**Finding a chosen minimum direct gap among crystals that contain cadmium**

Among 14 crystals that contain cadmium, one is wanted with a minimum direct gap of 2.45 eV, give or take 0.09 eV. The minimum direct gap comes from WC calculations in FLEUR, run for one candidate at a time. The structures used here come from an earlier relaxation with PBEsol.

The mean atomic mass of each candidate is already known and listed below.

```
candidate          structure  mean atomic mass (u)
ZnCd3Se4                  Pm                  89.8
CdPbSe2                 P3m1                 119.4
Mg3CdSe4               P-43m                  62.7
ZnCdGe2O6                 R3                  41.9
CdHgS2                 P-4m2                  94.3
CdF2                  rutile                  50.1
ZnCd3Se4                P3m1                  89.8
KCdAs                 P4/nmm                  75.5
RbCdBr3     cubic perovskite                  87.5
Ta2Cd2O7               Fd-3m                  63.5
AlCdSbS4                 I-4                  55.6
CdAs2O6                P-31m                  39.8
Cd6TeSe3S2              P31m                  91.9
CdSiAs2                I-42d                  72.6
```

In earlier results for crystals that contain cadmium, the ones with a higher mean atomic mass mostly had a smaller minimum direct gap. This serves as a guide for the search.

1. Starting with CdSiAs2, the calculation gives 0.53 eV.
2. The value falls short, so the search turns to CdAs2O6, whose mean atomic mass is lower at 39.8 u. Its result is 2.47 eV.

This is the crystal that was being looked for, so the search ends here.